Finding the thickness of a film with (11-20) faces at which MgTe (wurtzite) reaches a wanted band gap

Using VASP with HSE06, we search for the thickness of a film with (11-20) faces at which the band gap of MgTe (wurtzite) equals 3.377 eV, allowing 0.006 eV. We used structures previously relaxed at the PBEsol level. Runs can be performed at 6.8, 11.4, 16 and 20.5 Å, but not at any intermediate setting.

At 6.8 Å, the first result is 3.489 eV.

A value that is too high at an end setting leaves only one direction open. Moving that way, we try 11.4 Å next and find 3.461 eV.

We moved in the right direction but fell short, and try 16 Å next. It gives 3.407 eV.

Going further in the same direction, to 20.5 Å, yields 3.375 eV.

This is within the tolerance, so the search ends here after four runs.